Calculations with mBJ (VASP) were run on one candidate after the other to find which of 13 crystals that contain magnesium has a minimum direct gap of 4.56 eV, with a tolerance of 0.10 eV. Prior to computing the properties, each structure was relaxed with PBEsol.

Each candidate's mean atomic mass, known before the search, is shown below.

| candidate | structure | mean atomic mass (u) |
|---|---|---|
| Mg2SiSnN4 | I-4 | 31.43 |
| Mg3Zn2O5 | I4/mmm | 28.37 |
| MgCu2GeTe4 | I-4 | 91.80 |
| Mg2Ge | antifluorite | 40.41 |
| SrMgZrHfO6 | Pmm2 | 47.76 |
| Mg2TiO4 | spinel | 22.92 |
| MgCdSn2O6 | R3 | 47.01 |
| LuMgScO4 | I4mm | 44.03 |
| Mg4Te2SeS | P3m1 | 57.93 |
| Mg3Ti2O7 | Cmc2_1 | 23.39 |
| MgBe2H6 | C222 | 5.38 |
| MgCd2Te3 | P3m1 | 105.32 |
| Mg6ZnS7 | R-3m | 31.12 |

Among crystals that contain magnesium, a higher mean atomic mass has mostly gone with a smaller minimum direct gap in earlier results, and the choice of candidates follows this trend.

1. The search opens with MgCu2GeTe4, whose minimum direct gap comes out at 0.42 eV.
2. Since the value is below the target, the next choice is Mg3Zn2O5, whose mean atomic mass is lower at 28.37 u. The result is 5.24 eV.
3. A linear estimate from the last two results places the target near a mean atomic mass of 37.32 u, so Mg2Ge, at 40.41 u the closest among those left, is calculated next. It yields 1.67 eV.
4. From a straight line through the two most recent results, the target corresponds to a mean atomic mass of roughly 30.66 u. The nearest remaining candidate, Mg6ZnS7 (31.12 u), gives 3.56 eV.

At the end of the search, no candidate matched. The results so far, combined with the rule that guided the selection, narrow the expected mean atomic mass to values between 28.37 u and 31.12 u. No candidate left untried falls within these bounds. The closest result, 5.24 eV, was obtained for Mg3Zn2O5 over four runs in total.